The strain along [100] under uniaxial stress is sought at which Ba2Fe4P3Br3 (Amm2) has a maximum atomic spin moment of 2.28 μB within 0.01 μB. Each run is a PBEsol calculation in GPAW 26.7.0. Calculations are available only at -3, -1.5, 0, +1.5 and +3 %.

A first run at 0 % yields 2.37 μB.

The result exceeds the target, and one run cannot show the way, so a run at -1.5 % follows. It yields 2.28 μB. This meets the target within the tolerance, and no further runs are needed.